## Search over strain along [001] under uniaxial stress for a target mean nearest-neighbour distance of CoNi3B2 (Fmm2)

The task is to find the strain along [001] under uniaxial stress at which the mean nearest-neighbour distance of CoNi3B2 (Fmm2) reaches 2.1031 Å, within 0.0010 Å. This is determined by calculations with PET-OMat-S in UPET. Only the settings -3, -1.5, 0, +1.5 and +3 % can be run.

A first calculation at 0 % yields 2.1207 Å.
Stretching a crystal usually moves its atoms apart, and the value so far is too high. The next run accordingly uses -3 % and yields 2.1027 Å.
The result is within the tolerance, so no further runs are needed. Total: two runs.